**Finding the pressure that gives Pd3PtSi2Ge2 (Pm) a chosen lattice parameter a**

Our question: at what pressure does the lattice parameter a of Pd3PtSi2Ge2 (Pm) reach 5.634 Å, within 0.003 Å? We answer it with PET-OMAD-S calculations in UPET. Keep in mind that we cannot pick any setting we like. Runs exist for 0, 2, 4 and 6 GPa and nothing else.

The first run is at 6 GPa. It gives 5.566 Å.

We are too low at the moment. Recall that pressure usually shortens the lattice parameters. This points us to 2 GPa, which gives 5.611 Å.

From a straight line through the last two results, we expect the target near 0.0 GPa. The nearest setting on offer is 0 GPa. There we get 5.634 Å.

That meets the target of 5.634 Å. The answer is 0 GPa, with 5.634 Å. It took three runs.